The aim is to find the pressure at which the mean nearest-neighbour distance of Ba2LaTaO6 (R-3) reaches 2.11 Å, within 0.01 Å. Calculations with PET-OMAD-S in UPET 0.3.1 are used to answer this. Calculations are available only at the settings 0, 4, 8 and 16 GPa.

Starting at 0 GPa, the calculation produces 2.17 Å. It is established that pressure usually brings the atoms closer together. Since the value so far is too high, the search moved to 8 GPa, where the calculation gave 2.14 Å. A straight line through the last two runs reaches the target at about 16.0 GPa. The nearest available setting is 16 GPa, which gives 2.11 Å. This meets the target of 2.11 Å within the tolerance, and the search concludes after three runs.